Which of 15 crystals that contain indium has a formation energy of −1.6956 eV/atom, to within 0.0700 eV/atom? To answer this, candidates are calculated one after another with PBE+D3(BJ), using VASP 6.6.1. For all candidates the mean atomic mass is available in advance. The values are as follows.

| candidate | mean atomic mass (u) |
|---|---|
| HfIn2CdO4 (P-3m1) | 73.07 |
| In4P3Cl3 (P-1) | 65.86 |
| ZnIn2SiO6 (P-6m2) | 41.91 |
| InAgSn (half-Heusler) | 113.80 |
| VInP2Cl2 (Pm) | 49.77 |
| GaInTe2 (P6_3mc) | 109.94 |
| InSb3Te6 (R3m) | 124.57 |
| GaIn5Te3Se3 (Cm) | 105.29 |
| In4O3 (P2_1/m) | 72.47 |
| InAg2Sn (P2/m) | 112.32 |
| Ga3In9TeSe9S2 (P31m) | 89.38 |
| LuIn2Bi2As (P-6m2) | 149.58 |
| In4SeS3 (P1) | 79.30 |
| InCuI3Br (Cm) | 106.50 |
| GaInTe2 (P-6m2) | 109.94 |

Within crystals that contain indium, earlier results suggest that the formation energy is mostly higher where the mean atomic mass is higher. The candidates are chosen with this in mind. The search started from GaInTe2 (P-6m2), for which the calculated formation energy is −0.2721 eV/atom. The result lies above the target. Accordingly, VInP2Cl2 was selected, whose mean atomic mass of 49.77 u is lower. Its calculation yielded −0.5089 eV/atom. As the value is too high, the search moved to a lower mean atomic mass, taking ZnIn2SiO6 (41.91 u). The outcome was −1.7186 eV/atom. This crystal is therefore the one sought, and the search is concluded after three runs.